**Choosing the biaxial strain in the (001) plane for a desired volume per atom in VInTe4 (P2/m)**

The volume per atom of VInTe4 (P2/m) depends on the biaxial strain in the (001) plane, and the task is to find the setting at which it equals 27.90 Å³ within 0.04 Å³. All calculations use PBE+D3(BJ) in VASP 6.6.1. Only the settings 0, +0.75, +1.5 and +2.25 % are available for the runs.

The first calculation, at 0 %, gives 27.11 Å³. Stretching a crystal usually gives it more volume, as is known from physics. With the current value too low, this fixes the side on which the next setting lies, and +1.5 % was therefore run. Its result was 27.63 Å³. Drawing a straight line through the last two runs places the target near +2.28 %. The closest setting that can be used is +2.25 %, and there the result is 27.88 Å³. With this result the target of 27.90 Å³ is met within the tolerance, and the search ends.